Matching a target volume per atom within a set of crystals that contain palladium

This search examines 13 crystals that contain palladium for a volume per atom of 17.801 Å³, with a tolerance of 0.400 Å³. Each candidate is calculated individually with PBEsol, using Quantum ESPRESSO.

For all candidates, the mean atomic mass is available in advance, as shown below.

| candidate | structure | mean atomic mass (u) |
|---|---|---|
| NiPdSi | P6_3/mmc | 64 |
| PdPt2 | Immm | 166 |
| ZrPdGe | half-Heusler | 90 |
| CuPd2Sn | P-6m2 | 99 |
| Ni3Pd3Si2Ge | Pm | 69 |
| PdSeS | P2_1/c | 72 |
| NiPd2RuGe2 | P-6m2 | 86 |
| Au5Pd3Sn8 | P-3m1 | 141 |
| NiPd2PtSi2 | P-4m2 | 87 |
| Au3PdSn4 | P-3m1 | 147 |
| NiPdP | P-62m | 65 |
| CaPd2Si2 | I4/mmm | 62 |
| ScPdP | half-Heusler | 61 |

In earlier results for crystals that contain palladium, the crystals with a higher mean atomic mass mostly also have a larger volume per atom. The search makes use of this.

The first calculation, for NiPdSi, gives 12.245 Å³. The value is below the target. A higher mean atomic mass is therefore sought, and Au3PdSn4 (147 u) is calculated next, giving 21.648 Å³. As the result exceeds the target, the next candidate should have a lower mean atomic mass. CuPd2Sn, at 99 u, is chosen and yields 17.614 Å³. Accordingly, this is the crystal sought, and the search is concluded.